For NaSn2As2 (R-3m), the pressure giving a lattice parameter a of 4.058 Å (within 0.004 Å) is determined by a series of PBE runs in CP2K. Calculations are available for 0, 1, 2 and 3 GPa only.

Starting at 2 GPa, a value of 4.035 Å is obtained.

The result is too low, and pressure usually shortens the lattice parameters. The next setting is therefore 0 GPa, for which 4.085 Å is obtained.

Linear estimation from the last two results gives about 1.1 GPa. At 1 GPa, the nearest setting available, 4.059 Å is obtained.

The target of 4.058 Å is met within the tolerance, and the search is stopped.